Screening single layers for a target electron affinity

The task is to identify, among 12 single layers, a crystal whose electron affinity equals 5.35 eV within 0.06 eV. Calculations are performed with LDA in GPAW for one candidate at a time. All calculations start from crystal structures that had been relaxed beforehand with PBE.

For each candidate, the band gap is already known from previous calculations, as the table shows.

| candidate | band gap (eV) |
|---|---|
| Hf4Se5S3 | 0.5 |
| NbReWS6 | 1.3 |
| Hf3Se2S4 | 0.8 |
| Nb2WMoS8 | 0.0 |
| SiGeSn2Se2S6 | 0.5 |
| Sc2BiSbTe4Se2 | 0.6 |
| Bi4Se3S3 | 0.7 |
| MgCdCl4 | 4.0 |
| SiGeSn2S8 | 0.6 |
| CrCl3 | 1.5 |
| Re2WS6 | 0.3 |
| ZrTiPtS6 | 0.8 |

The choice of candidate follows a trend seen in earlier results for single layers: where the band gap is larger, the electron affinity is mostly smaller. The first candidate is SiGeSn2S8, for which the electron affinity comes out as 6.01 eV. The result is above the target, so we continue with CrCl3, a candidate with a larger band gap (1.5 eV), and obtain 5.24 eV. From the last two results on a straight line, the target lies at about 1.4 eV in band gap. The run on NbReWS6 (1.3 eV) gives 4.72 eV. The calculation for NbReWS6 does not follow the rule of thumb and leaves the value further from the target. The band gap is therefore not the sole factor, and the search continues. Because the last result is too low, we move to Bi4Se3S3, whose band gap of 0.7 eV is smaller. The calculation yields 5.59 eV. Since the result lies above the target, we turn to a crystal with a larger band gap, namely Hf3Se2S4 at 0.8 eV. It gives 5.34 eV. With this value inside the tolerance, the crystal sought has been found, and the search ends after five runs.